The search for a given mean nearest-neighbour distance among crystals that contain chromium

The aim is to identify which of 12 crystals that contain chromium has a mean nearest-neighbour distance of 1.899 Å, to within 0.020 Å. The mean nearest-neighbour distance is calculated with PBE in VASP 6.6.1, one candidate at a time.

The mean atomic mass of each candidate is already known and is listed in the following table.

<table>
<tr><th>candidate</th><th>mean atomic mass (u)</th></tr>
<tr><td>ZrCrO2 (P-6)</td><td>43.8</td></tr>
<tr><td>TaCrO4 (I-4m2)</td><td>49.5</td></tr>
<tr><td>CrAgWS4 (P2/m)</td><td>67.4</td></tr>
<tr><td>Li2MnCr3O8 (P6_3mc)</td><td>25.2</td></tr>
<tr><td>CrCuWS4 (P2/m)</td><td>61.1</td></tr>
<tr><td>CsCrS2 (R-3m)</td><td>62.3</td></tr>
<tr><td>LaYCr2O6 (P4/mmm)</td><td>42.8</td></tr>
<tr><td>CrMo5Si2 (P-4m2)</td><td>73.5</td></tr>
<tr><td>ZrHfTi2Cr2N6 (C2)</td><td>46.1</td></tr>
<tr><td>CuCrO2 (R-3m)</td><td>36.9</td></tr>
<tr><td>Cr2AsP (Pmn2_1)</td><td>52.5</td></tr>
<tr><td>Cr4AlAgS8 (F-43m)</td><td>42.8</td></tr>
</table>

The choice of candidates draws on earlier results for crystals that contain chromium, which indicate that a higher mean atomic mass mostly goes together with a larger mean nearest-neighbour distance.

For CrMo5Si2, the first crystal considered, the mean nearest-neighbour distance comes out as 2.479 Å. The result is above the target, which points to a crystal with a lower mean atomic mass. For LaYCr2O6, with a mean atomic mass of 42.8 u, the value obtained is 2.079 Å. Drawing a straight line through the two most recent results, the target corresponds to a mean atomic mass of roughly 29.0 u. Among the candidates left, Li2MnCr3O8, with 25.2 u, lies closest, and its calculation gives 1.910 Å. For Li2MnCr3O8, the result of 1.910 Å meets the target of 1.899 Å, so the search concludes after three runs.